Goal: find one of 14 crystals that contain fluorine with a band gap of 4.39 eV, within 0.30 eV. Candidates are calculated one by one with PBEsol in ABINIT 10.8.3. For each candidate, the formation energy is known from earlier calculations. The table shows these values.

```
candidate         structure  formation energy (eV/atom)
InCuNF                 P3m1                      -0.464
CsSrF3     cubic perovskite                      -3.424
YTaPb2F12              C222                      -3.139
AlTlF4                 C2/c                      -2.971
GaH3NF3                Aem2                      -1.652
Ca3PF3                Pm-3m                      -2.674
LiF               rock salt                      -2.955
LiAgF2                   Cm                      -1.873
Cs2PbClF6             Fm-3m                      -1.989
NaLiFe2F6              Amm2                      -2.197
KNaGeF6               F-43m                      -2.719
LiLuF4                 P2/c                      -3.749
Rb2HgF4              I4/mmm                      -2.214
KLiVF6                F-43m                      -2.913
```

The search relies on a rule for crystals that contain fluorine. From earlier results, those with a higher formation energy mostly show a smaller band gap.

The search begins with LiLuF4, which gives 6.90 eV. The result is above the target. Next is AlTlF4, whose formation energy is higher, at -2.971 eV/atom. It gives 4.38 eV. This is the crystal the search looked for.